The aim is to find the share of Ti replaced by V at which TiO2 (Pbca) has a net spin moment per atom of 0.163 μB, within 0.010 μB. The net spin moment per atom is calculated with r2SCAN in VASP. The available settings are limited to 37.5, 50, 87.5 and 100 %.

The search begins at 37.5 %, with a result of 0.125 μB.
The first run sat at the limit of the available settings and fell short of the target. The next run, with 50 %, gives 0.167 μB.
The target value 0.163 μB is reached within the tolerance, which ends the search.